Which pressure gives NbAu2 (P6/mmm) a lattice parameter c of 2.700 Å, within 0.002 Å? Runs with PBEsol in the unnamed code are carried out until this is settled. Runs are available at 0, 4, 8 and 12 GPa and at no other settings.

The first run, at 0 GPa, gives 2.731 Å. Because the current value is too high and pressure usually shortens the lattice parameters, the setting is moved accordingly. The run at 4 GPa gives 2.715 Å. The last two runs suggest, by a linear estimate, a setting of about 7.7 GPa. The closest one available is 8 GPa, and it yields 2.700 Å. Since this is within the tolerance, the search is complete.